## Films with (100) faces: screening by ionisation energy

Among 12 films with (100) faces, one with an ionisation energy of 6.550 eV within 0.100 eV is sought. r2SCAN calculations in VASP treat one candidate at a time.

Earlier calculations provide the mean nearest-neighbour distance for all candidates, as shown here.

| candidate | crystal structure | film | mean nearest-neighbour distance (Å) |
|---|---|---|---|
| BSbO4(100) | I-4 | 4.8 Å | 1.498 |
| Mg2Ge3O8(100) | C2/m | 4.9 Å | 1.877 |
| Sr2MgWO6(100) | I4/m | 11.1 Å | 2.007 |
| NaCuSe(100) | P4/nmm | 6.0 Å | 2.546 |
| CdCu2GeSe4(100) | I-42m | 11.5 Å | 2.375 |
| Mg5Te3Se2(100) | C2/m | 18.3 Å | 2.738 |
| Ga2O3(100) | C2/m | 11.9 Å | 1.868 |
| GaTlTe2(100) | I4/mcm | 12.5 Å | 2.849 |
| In3SbAs2(100) | I-4m2 | 6.6 Å | 2.680 |
| Mg4ZnO5(100) | C2/m | 17.2 Å | 2.021 |
| Li2SO4(100) | P2_1/c | 8.1 Å | 1.595 |
| BaZrS3(100) | Pnma | 10.6 Å | 2.605 |

The candidates are films with (100) faces. Earlier results for films with (100) faces indicate that a larger mean nearest-neighbour distance mostly comes with a lower ionisation energy, and this guides which candidate is tried.

1. Starting with CdCu2GeSe4(100), the calculated ionisation energy is 5.792 eV.
2. This is too low, so a crystal with a smaller mean nearest-neighbour distance is next: Mg4ZnO5(100), with 2.021 Å. It gives 4.438 eV.
3. The result for Mg4ZnO5(100) moved away from the target, against the rule of thumb, so the mean nearest-neighbour distance is not all that counts. The search continues. The next candidate, BSbO4(100), has a smaller mean nearest-neighbour distance of 1.498 Å and gives 6.566 eV.

This matches the target of 6.550 eV within the tolerance, so the crystal is the one looked for.